Here I try to find, out of 9 films with (110) faces that contain nitrogen, one whose ionisation energy is 5.5 eV within 0.1 eV. Each candidate is calculated separately with LDA in SIESTA 5.4.2. The calculations start from structures previously relaxed with PBE. From earlier calculations, I already have the band gap for every candidate:

```
candidate      crystal structure    film  band gap (eV)
GaN(110)             zinc blende  11.3 Å            1.5
ScB2N3(110)                 C2/m   7.6 Å            2.1
MgSiN2(110)                I-42d   8.2 Å            2.5
YScN2(110)                P4/mmm   4.7 Å            0.3
Sc4AlN5(110)              I4/mmm   8.9 Å            0.3
Sc3InN4(110)              P4/mmm   9.1 Å            1.0
ScAlN2(110)               P4/mmm   8.7 Å            1.3
MgHf2IN3(110)             P4/mmm   4.5 Å            0.9
Sc2InN3(110)              I4/mmm   9.2 Å            1.0
```

Among films with (110) faces that contain nitrogen, those with a larger band gap have mostly shown a higher ionisation energy in earlier results. I relied on this when selecting candidates.

For Sc3InN4(110), the first candidate, I get 4.1 eV. The result is too low. I move to a larger band gap and try MgSiN2(110) (2.5 eV), which gives 5.5 eV. It matches the target of 5.5 eV, so the search ends with this crystal.